Which of 13 crystals that contain calcium has a band gap of 4.307 eV, within 0.200 eV? We calculate the band gap with r2SCAN+D3(BJ) in GPAW, one candidate at a time.

The table lists the formation energy of every candidate, taken from earlier calculations.

| candidate | structure | formation energy (eV/atom) |
|---|---|---|
| CaO | rock salt | −3.27 |
| CaMg2Cl6 | C2/m | −2.39 |
| Ca2N | R-3m | −0.91 |
| CaPbO2 | P-6m2 | −2.03 |
| SrCaBr4 | P4/nmm | −2.33 |
| Ca2BrCl3 | P3m1 | −2.71 |
| Rb2CaH2Cl2 | P4/mmm | −1.50 |
| BaCaO2 | P-6m2 | −2.84 |
| CaMg2PN | P4/mmm | −1.01 |
| SrCaO2 | P-6m2 | −3.01 |
| CaAg2H2Cl2 | P4/mmm | −0.46 |
| CaMg2AsN | P4/mmm | −1.04 |
| CaAl2C2 | P-3m1 | −0.40 |

The choice follows a trend seen in earlier results for crystals that contain calcium. Those with a higher formation energy mostly have a smaller band gap.

1. The candidate CaAl2C2 goes first and gives 1.164 eV.
2. The value is too low. Next comes CaPbO2, with a lower formation energy of −2.03 eV/atom, and it gives 1.776 eV.
3. The result falls short of the target. We move to a lower formation energy and pick CaO (−3.27 eV/atom), which gives 4.234 eV.

That is within the tolerance, so this crystal is the one sought. The search stops here.